# Determination of the share of Ti replaced by Zr at which HfTi3O8 (C2/m) attains a prescribed lattice parameter c

The aim is to find the share of Ti replaced by Zr that brings the lattice parameter c of HfTi3O8 (C2/m) to 4.73 Å, within 0.01 Å. This is done by a sequence of calculations with PBEsol in VASP. The settings open to calculation are restricted to 0, 33.3, 66.7 and 100 %.

The starting point is 0 %, for which 4.65 Å is found.

The first run was made at the outermost setting available, and the value it gave lies below the target. Only settings on one side therefore remain, and the next run is made at 33.3 %, which gives 4.73 Å. This value lies within the tolerance of the target, so the search is concluded after two runs.